**Which of the crystals that contain lead has the Young's modulus we want?**

Calculations with PBEsol in VASP are made one candidate at a time, to find which of 11 crystals that contain lead has a Young's modulus of 192.7 GPa, within 6.0 GPa. Previous calculations supply the formation energy for all of the candidates, collected here.

```
candidate	structure	formation energy (eV/atom)
KPb2PCl2	P-6m2	-0.9043
CaPbO2	P-6m2	-1.9234
Si3Pb	Fmm2	0.3530
TiPbTeO2	P4mm	-1.6776
MgPb2SeS2	I4/mmm	-0.7710
Au2Pb	cubic Laves	-0.0622
SnPb3Te3Se	P4/mmm	-0.3795
Sr2TiPbO6	Fm-3m	-2.4832
In3Pb	Cmmm	-0.0002
Ge3PbO8	C2/m	-1.5072
RbPb2AsBr2	P-6m2	-0.8496
```

For crystals that contain lead, earlier calculations suggest that the Young's modulus is mostly lower when the formation energy is higher. The choice of candidates follows that trend.

The first candidate is Si3Pb, and its Young's modulus comes out as 75.2 GPa.

To bring the value up, a crystal with a lower formation energy is chosen: RbPb2AsBr2, at -0.8496 eV/atom. It gives 35.0 GPa.

Against expectation, RbPb2AsBr2 lands further from the target. Clearly formation energy alone does not decide the outcome, and the search continues. To bring the value up, a crystal with a lower formation energy is chosen: Sr2TiPbO6, at -2.4832 eV/atom. It gives 190.3 GPa.

That matches the target of 192.7 GPa, so this crystal is the one sought.